We determine the biaxial strain in the (100) plane at which the density of K2NiAs2 (Cmcm) reaches 3.75 g/cm³ within 0.01 g/cm³, using PET-OMat-S+D3(BJ) calculations in UPET. Calculations are available only at the following settings: -2.4, -1.2, 0, +1.2 and +2.4 %.

Starting at 0 %, the calculation returns 3.81 g/cm³.

The result so far is too high. Given that stretching a crystal usually lowers its density, +1.2 % is chosen next and yields 3.75 g/cm³. With this result inside the tolerance, the search concludes after two runs.